Among 14 crystals of space group P-42m, one with a density of 4.950 g/cm³, within 0.070 g/cm³, is sought. Candidates are calculated one at a time with r2SCAN in GPAW.

The candidates, with their known mean atomic mass:

| candidate | mean atomic mass (u) |
|---|---|
| Sc2CdSe4 | 74.03 |
| Si2Ge5C | 53.92 |
| In4SbAsP2 | 89.74 |
| In2CdSe4 | 93.99 |
| Cu2HgI4 | 119.33 |
| AlGa2InAs4 | 72.62 |
| ZnCdHg2S4 | 88.40 |
| Zn4Te2SeS | 78.47 |
| Al2GaInSb4 | 90.69 |
| Ag2HgI4 | 131.99 |
| Al4Bi2SbAs | 90.32 |
| YAl2GaN4 | 33.58 |
| CaZn6CdS8 | 50.08 |
| NaLiTiCu2Se4 | 57.86 |

Earlier results for crystals of space group P-42m show that a higher mean atomic mass mostly goes with a higher density. This guides the choice among the candidates.

The search starts with In2CdSe4, whose density comes out as 5.352 g/cm³. To bring the value down, Zn4Te2SeS with a lower mean atomic mass (78.47 u) is calculated next: 5.326 g/cm³. Too high. Next is NaLiTiCu2Se4, whose mean atomic mass is lower at 57.86 u, giving 4.068 g/cm³. A straight line through the last two results puts the target at a mean atomic mass of about 72.31 u. Of those left, AlGa2InAs4 comes nearest (72.62 u) and gives 4.986 g/cm³. The result is within the tolerance, and this crystal is the one sought.